The aim is to find, among 12 crystals of space group P4/mmm that contain germanium, a crystal whose Debye temperature is 450.7 K within 10.0 K. Each candidate is calculated in turn with MACE-MPA-0 in MACE. The table lists the mean nearest-neighbour distance for each candidate, taken from earlier calculations.

```
candidate   mean nearest-neighbour distance (Å)
TaWGe4                                     2.74
Ge2SnPbSe4                                 2.96
GeSnSeS                                    2.85
CsGeI2Br                                   3.17
ZrGeN2                                     2.27
HfAl2GeO6                                  1.98
VWGe4                                      2.68
WMoSi2Ge2                                  2.64
Ge2TeSe                                    2.92
Ru2SiGe                                    2.56
ZrTaGe2                                    2.66
NbWGe4                                     2.74
```

The choice rests on earlier results for crystals of space group P4/mmm that contain germanium, in which a larger mean nearest-neighbour distance mostly comes with a lower Debye temperature. The first calculation, for CsGeI2Br, gives 155.8 K. Since the value is too low, Ru2SiGe follows, with its smaller mean nearest-neighbour distance of 2.56 Å. The result is 453.8 K. This crystal meets the target within the tolerance, which ends the search.